We look among 14 crystals of space group Cm that contain oxygen for one with a band gap of 3.48 eV, within 0.10 eV. The candidates are calculated one after the other with WC, using GPAW 26.7.0. All structures had first been relaxed with PBEsol, and the calculations were then done on them.

For each candidate we already know the mean atomic mass, as listed below.

```
candidate	mean atomic mass (u)
Ta2NbVO10	47.55
AlGa3O6	33.21
Mg4ZnCdO6	30.92
Rb3TaNb2O9	51.14
MgZnCd4O6	52.94
Ga3InO6	42.00
NaLaZr2O6	44.03
GaPN2O	28.94
Y2SiGeO7	35.50
Zn2SO	44.70
Mg2SiGeO6	24.53
Ta2NbSbO10	52.61
Zn4Se3O	64.30
AlGa2InO6	37.72
```

Among crystals of space group Cm that contain oxygen, a higher mean atomic mass has mostly gone together with a smaller band gap in earlier results, and this is used to choose among the candidates.

1. The first candidate is Ga3InO6, whose band gap comes out as 1.64 eV.
2. Since the value falls short of the target, the next candidate should have a lower mean atomic mass. This is Mg2SiGeO6, at 24.53 u, which yields 3.42 eV.

The result fits the target, so this is the crystal in question. In all, two runs were made.